For MgGa4CdO8 (F-43m), the question is which biaxial strain in the (001) plane gives a band gap of 2.182 eV, with a tolerance of 0.006 eV. The runs use PBE in VASP. Calculations are available only at -2, -1, 0, +1 and +2 %.

The search begins at 0 %, which gives 2.148 eV.
Too low so far. A second run at +2 % is needed to see which way to go, and it gives 1.981 eV.
Since the value moved away from the target, a run on the other side is made at −1 %. It yields 2.171 eV.
The direction was right, but the step was too short. A run at −2 %, further along, gives 2.185 eV.
This meets the target of 2.182 eV within the tolerance, which ends the search.